At which biaxial strain in the (0001) plane does the strain normal to the plane of VMoN2 (P-3m1) reach -3.2 %, within 0.3 %? Calculations with CHGNet 0.3.0 in the chgnet package should answer this. Calculations can be done at -3, -1.5, +1.5 and +3 % and at no other setting.

A first run at -1.5 % comes out at 1.9 %.

The value so far is too high. Since a crystal that is stretched in a plane usually gets thinner across it, the next setting to try is +1.5 %. It gives -1.8 %.

A straight line through the last two runs reaches the target at about +2.6 %. The nearest available setting is +3 %, which gives -3.4 %.

That is within the tolerance, so the search stops here.

The table below lists every run so far, earliest first.

<table>
<tr><th>strain (%)</th><th>normal strain (%)</th></tr>
<tr><td>-1.5</td><td>1.9</td></tr>
<tr><td>1.5</td><td>-1.8</td></tr>
<tr><td>3</td><td>-3.4</td></tr>
</table>